Which of 12 crystals of space group Pmn2_1 reaches a longitudinal speed of sound of 7.5 km/s, within 0.2 km/s? To answer this, I computed the longitudinal speed of sound of one candidate at a time with MACE-MPA-0+D3(BJ) in MACE. The candidates and their known mean atomic masses are shown in the table below.

```
candidate  mean atomic mass (u)
GaAlP2                       40
GaAlN2                       31
ScTiO3                       28
HfSiO4                       45
GaAlSb2                      85
ZrGeO4                       38
In2SeS                       85
HfGeO4                       53
HfSnO4                       60
GaAlAs2                      62
ScInO3                       42
CdBi2O6                      70
```

The choice of candidates was guided by earlier results for crystals of space group Pmn2_1, in which a higher mean atomic mass was mostly accompanied by a lower longitudinal speed of sound.

The search opened with GaAlAs2, which yielded 5.4 km/s.

With the result too low, I selected ZrGeO4, which has a lower mean atomic mass of 38 u. It yielded 7.6 km/s.

The crystal thus meets the criterion, and the search was complete after two runs.